### A search of films with (001) faces for a target electron affinity

We wish to identify which of 11 films with (001) faces comes within 0.10 eV of an electron affinity of 4.31 eV. Each candidate is calculated separately in the unnamed code with PBEsol. The following table gives the band gap for every candidate. These values were obtained in earlier calculations.

```
candidate	crystal structure	film	band gap (eV)
Bi2Se3(001)	Pnma	11.4 Å	1.1
PbTe(001)	rock salt	9.7 Å	0.8
Sr2NF(001)	Fd-3m	7.9 Å	0.9
Th2CeO6(001)	Immm	17.5 Å	1.8
ThGeO4(001)	I4_1/a	11.5 Å	3.8
GeN2(001)	Pa-3	4.7 Å	1.0
TaInSe2S2(001)	P2_1/c	12.7 Å	0.3
ZrS2(001)	P2_1/c	12.4 Å	1.0
Zr5Si5Se4O16(001)	–	13 Å, Se at the surface	0.4
BaO(001)	rock salt	5.5 Å	2.0
NaSb(001)	P2_1/c	5.5 Å	1.2
```

It helps to know a trend seen in earlier results for films with (001) faces: a larger band gap usually comes with a smaller electron affinity. We rely on this trend when picking candidates. The first candidate is TaInSe2S2(001), with a calculated electron affinity of 5.57 eV. The result exceeds the target. Following the rule of thumb, we move to a larger band gap and calculate NaSb(001), whose band gap is 1.2 eV. The result is 2.46 eV. A linear estimate from the last two results suggests a band gap of roughly 0.7 eV. Among those left, PbTe(001) is the nearest, at 0.8 eV. Its result is 3.77 eV. A straight line through the last two results places the target at a band gap of about 0.6 eV. Of the remaining candidates, Zr5Si5Se4O16(001) comes nearest, with 0.4 eV, and it gives 4.35 eV. With this result we have found the crystal we were looking for, and no further candidates need to be examined.